## Tuning the volume per atom of PtIr5W6 (Pmm2) by pressure

Using VASP with PW91, we searched for the pressure that brought the volume per atom of PtIr5W6 (Pmm2) to 14.89 Å³, within a tolerance of 0.02 Å³. Only the settings 0, 2.5, 5 and 10 GPa were available for the calculations.

A first calculation was performed at 0 GPa and yielded 15.33 Å³. The value obtained so far was too high. Since pressure lowers the volume per atom, the search moved to 2.5 GPa, which gave 15.22 Å³. Drawing a straight line through the last two points gave an estimate of about 10.0 GPa. The nearest available setting was 10 GPa, which gave 14.90 Å³. The result was accordingly accepted as matching the target of 14.89 Å³, and the search was stopped.